# Matching a wanted elastic constant C13 within crystals that contain magnesium

Target: elastic constant C13 of 44.40 GPa ± 2.00 GPa among 14 crystals that contain magnesium. Candidates are calculated one by one with r2SCAN in VASP.

Each candidate's mean nearest-neighbour distance is already known from earlier calculations, as listed below.

| candidate | structure | mean nearest-neighbour distance (Å) |
|---|---|---|
| CsMgBi | P4/nmm | 3.3032 |
| Mg2CdBi2 | P-3m1 | 2.9811 |
| MgGeAs2 | I-42d | 2.4823 |
| MgZrN2 | P3m1 | 2.0837 |
| MgBeCd2Te4 | P3m1 | 2.6829 |
| KMg4As2P | P4/mmm | 2.7527 |
| MgHgGe2As4 | I-4 | 2.4902 |
| Mg4CdSe3S2 | I-4m2 | 2.5148 |
| Mg2InCuS4 | I-42m | 2.3780 |
| MgHgSe2 | P-4m2 | 2.5995 |
| MgGeN2 | P3m1 | 1.8736 |
| Mg2TeS | R3m | 2.5393 |
| Mg2HgSeS2 | P3m1 | 2.5007 |
| MgCdS2 | P-3m1 | 2.6632 |

In earlier results for crystals that contain magnesium, mean nearest-neighbour distance and elastic constant C13 mostly move in opposite directions: a larger mean nearest-neighbour distance goes with a lower elastic constant C13. The next candidate is chosen on that basis.

Starting with MgGeN2: 71.27 GPa. To bring the value down, Mg2InCuS4 is chosen for its larger mean nearest-neighbour distance (2.3780 Å). Result: 56.88 GPa. A straight line through the last two results puts the target at a mean nearest-neighbour distance of about 2.8155 Å. Nearest remaining: KMg4As2P (2.7527 Å), which gives 8.00 GPa. Linear estimate: target near mean nearest-neighbour distance 2.4737 Å. MgGeAs2, at 2.4823 Å, is closest among those left and gives 48.78 GPa. A linear estimate puts the target at a mean nearest-neighbour distance of about 2.5113 Å. Mg4CdSe3S2 comes nearest with 2.5148 Å and yields 47.89 GPa. Too high. MgHgSe2, whose mean nearest-neighbour distance is 2.5995 Å, is larger in mean nearest-neighbour distance and gives 44.13 GPa. That is within the tolerance around the target of 44.40 GPa, so this crystal is the answer. The search took six runs.